We screen 14 crystals of space group Cm for a volume per atom of 15.38 Å³, allowing 0.70 Å³, with sequential PBE calculations in CP2K 2026.2. The table below lists the mean atomic mass, which we know in advance for all candidates.

| candidate | mean atomic mass (u) |
|---|---|
| GaIn5As6 | 91 |
| LuAlGaInO6 | 48 |
| SiSn | 73 |
| GeSn5O6 | 64 |
| In6SbAs4P | 95 |
| Si7GeSn2C2 | 44 |
| Si4SnC3 | 33 |
| Si11C | 27 |
| Ga4SbAs2P | 73 |
| Ag2As2Se3S3 | 70 |
| B4PN3 | 15 |
| SiGe8Sn | 73 |
| TaNb3As4P4 | 74 |
| MgGe2SnSb4 | 97 |

Among crystals of space group Cm, earlier results indicate that the mean atomic mass and the volume per atom mostly rise together, with a higher mean atomic mass pointing to a larger volume per atom. This guides the search.

Ga4SbAs2P comes first, with a calculated volume per atom of 24.71 Å³.

The value exceeds the target. We therefore choose Si4SnC3, whose mean atomic mass is lower at 33 u, and obtain 14.39 Å³.

From a straight line through the two most recent results, the target corresponds to a mean atomic mass of about 37 u. The closest remaining crystal is Si7GeSn2C2 (44 u), with a result of 19.49 Å³.

The results to date and the search rule narrow the mean atomic mass of the wanted crystal to the range from 33 u to 44 u. No candidate that we have not yet tried falls within it, so the search stops after three runs. The closest value comes from Si4SnC3, at 14.39 Å³.